Target mean nearest-neighbour distance of HfTi2TaSi4 (Pmmm) by varying the pressure

Using MACE 0.3.16 and MACE-MPA-0, we sought the pressure at which the mean nearest-neighbour distance of HfTi2TaSi4 (Pmmm) comes to 2.565 Å, with a tolerance of 0.002 Å. No setting other than 0, 4, 8, 12 and 16 GPa can be run.

The run at 0 GPa comes first and gives 2.600 Å. 4 GPa is run next, because the value is too high and pressure usually brings the atoms closer together. It gives 2.589 Å. A straight line through the last two runs reaches the target near 12.7 GPa. The nearest available setting, 12 GPa, gives 2.572 Å. From a straight line through the last two runs, the estimate is 15.3 GPa. The run at 16 GPa, nearest to it, gives 2.566 Å. The target, 2.565 Å, is met within tolerance, and the search ends.